This search covers 12 crystals of space group Fm-3m. The goal is a formation energy of -0.75 eV/atom within 0.09 eV/atom, and candidates are calculated one after another using SevenNet-l3i5 in SevenNet.

The candidates and their known mean atomic mass are listed below.

```
candidate   mean atomic mass (u)
HfRuPb2O6                  79.00
BaSrZr2O6                  50.34
MgSn2TeO6                  48.53
Ba2MgTeO6                  52.26
K2AgSbBr6                  78.72
Na2AgSbBr6                 75.50
K2ReI6                    113.98
Cs2AgSbBr6                 97.49
Cs3LaBr6                  101.71
BiF3                       66.49
Rb2AgSbBr6                 88.00
KLaZr2O6                   45.64
```

Among crystals of space group Fm-3m, a higher mean atomic mass has mostly gone with a higher formation energy in earlier results, and this guides which candidate to try next. The calculation for Cs3LaBr6, our first candidate, returns -1.96 eV/atom. To bring the value up toward the target, we try a higher mean atomic mass. K2ReI6, at 113.98 u, gives -0.76 eV/atom. This crystal meets the target of -0.75 eV/atom within the tolerance, so it is the one we were looking for, found after two runs.